# Locating the biaxial strain in the (001) plane that yields a desired density for Si3Ge (P-4m2)

The aim is a density of 3.152 g/cm³ (tolerance 0.008 g/cm³) for Si3Ge (P-4m2), to be reached by varying the biaxial strain in the (001) plane. Calculations use Tersoff in LAMMPS. No setting other than -4.5, -3, -1.5 and 0 % can be sampled.

Starting from -4.5 %, the calculation gives 3.311 g/cm³. -3 % is chosen next because the value is too high and stretching a crystal usually lowers its density. This run gives 3.258 g/cm³. Linear estimation from the two latest runs gives about 0.0 %. The nearest available setting is 0 %, which returns 3.155 g/cm³. The search is complete after three runs, since this value matches the target within the tolerance.